This search runs through 12 crystals of two elements, one calculation at a time, until one has a maximum zone-centre phonon frequency without LO shift of 313 cm⁻¹, within 7 cm⁻¹. All calculations use EAM in LAMMPS 22 Jul 2025.

The starting point is the volume per atom of each candidate, which earlier calculations have already supplied:

```
candidate  structure  volume per atom (Å³)
Ta4W5          P-3m1                 16.69
Fe2Ni3         P-3m1                 10.92
CoAg2      CdI2 type                 15.19
Co5Pd          P-6m2                 11.88
W3Mo5             C2                 15.77
AgPd3         I4/mmm                 15.16
AuPd       CsCl type                 16.09
Al5Cu           C2/m                 15.89
Ni3Pd2          C2/m                 12.72
CoPd5           C2/m                 14.21
AlNi3          Fm-3m                 10.64
Al2Pb      CdI2 type                 22.72
```

Among crystals of two elements, a larger volume per atom has mostly gone together with a lower maximum zone-centre phonon frequency without LO shift in earlier results, and the search makes use of this. Starting with AgPd3, we find a maximum zone-centre phonon frequency without LO shift of 206 cm⁻¹. The last result lies below the target, which calls for a smaller volume per atom. The candidate Fe2Ni3, at 10.92 Å³, yields 414 cm⁻¹. A linear estimate from the two latest results suggests a volume per atom of roughly 12.98 Å³. Among those not yet tried, Ni3Pd2 is nearest, with 12.72 Å³. Its result is 258 cm⁻¹. Joining the last two results with a straight line points to a volume per atom near 12.09 Å³. The closest remaining candidate is Co5Pd, at 11.88 Å³, which yields 310 cm⁻¹. The value now falls within the accepted range around the target, so this is the crystal the search was after.